Crystals of space group Pm-3m that contain nitrogen: screening by Young's modulus

Search among 10 crystals of space group Pm-3m that contain nitrogen for a Young's modulus of 189.6 GPa, tolerance 5.0 GPa. Each candidate run separately with SevenNet-l3i5 in SevenNet.

Formation energy of the candidates, from earlier calculations:

```
candidate	formation energy (eV/atom)
VNi3N	0.03
Zr3InN4	-1.13
VFe3N	-0.18
VCo3N	-0.13
Zr3HfN4	-1.74
Hf3NbN4	-1.59
Fe4N	-0.06
Hf3CrN4	-1.44
TiIn3N4	-0.02
Al3NiN	-0.31
```

Among crystals of space group Pm-3m that contain nitrogen, earlier results link a higher formation energy to a lower Young's modulus in most cases. The choice follows this. Began with VFe3N, which gives 144.2 GPa. Under target, so lower formation energy next. Candidate Zr3InN4, formation energy -1.13 eV/atom. Result: 255.7 GPa. Over target, so higher formation energy next. Candidate Al3NiN, formation energy -0.31 eV/atom. Result: 175.2 GPa. Search stopped. The results so far and the search rule say the wanted crystal should have a formation energy between -1.13 eV/atom and -0.31 eV/atom. No untried candidate falls in that range. Closest result: Al3NiN, with 175.2 GPa.